At which pressure does BaSrHfTiO6 (F-43m) reach a change in volume per atom of -4.828 %, within 0.300 %? PBEsol calculations in GPAW answer this. The search is restricted to the settings 5, 10, 15 and 20 GPa.

At 15 GPa: -6.931 %.

The value falls short of the target. A second run at 5 GPa, to find the direction, gives -2.611 %.

A linear estimate puts the target at about 10.1 GPa, so 10 GPa is next and gives -4.899 %.

The target of -4.828 % is met within the tolerance, and the search stops here.